Take Ti2VWO8 (C2/m). We change its biaxial strain in the (010) plane until the mean nearest-neighbour distance is 1.9827 Å, within 0.0010 Å. The calculations are PET-OMat-S, done in UPET. The catch is that runs exist for -0.5, 0, +0.5 and +1 % and for nothing in between.

The search begins at 0 %, which gives 1.9850 Å.

Right now we are too high. From physics, stretching a crystal usually moves its atoms apart. So the next run should use −0.5 %. That run gives 1.9801 Å.

The target 1.9827 Å lies between the results for −0.5 % and 0 %. These two are neighbours among the settings. Neither result is within the tolerance. The closest is 0 %, with 1.9850 Å. A straight line between the two results reaches the target at about −0.23 %.